We have 12 crystals of three elements. We want one whose density is 4.477 g/cm³, give or take 0.200 g/cm³. The density comes from PET-OMAD-S calculations in UPET, one crystal after another.

The table below gives the mean atomic mass of all candidates. These values are known beforehand.

```
candidate          mean atomic mass (u)
Al3Ga5Au4 (P-43m)                101.45
Pt3GeS4 (Pmmm)                    98.26
AlGa2P3 (I-4m2)                   43.23
Mg2ZnO3 (C2/m)                    27.00
Ni6SiGe (P4/mmm)                  56.61
CdNiO4 (Imma)                     39.18
HfTiC2 (P4/nmm)                   62.59
Al2InSb3 (I-4m2)                  89.01
ScIn5N6 (Cm)                      58.59
Ga2RhRu (Heusler)                 85.86
CaSiGe (R3m)                      46.93
LiAuSe (P4/mmm)                   94.29
```

We use a trend from earlier results. In crystals of three elements, the density is mostly higher when the mean atomic mass is higher.

1. We calculate ScIn5N6 first. It gives 6.364 g/cm³.
2. Above the target. Next candidate: CdNiO4, with a lower mean atomic mass of 39.18 u. Result: 4.500 g/cm³.

So the search ends with this crystal, close enough to 4.477 g/cm³.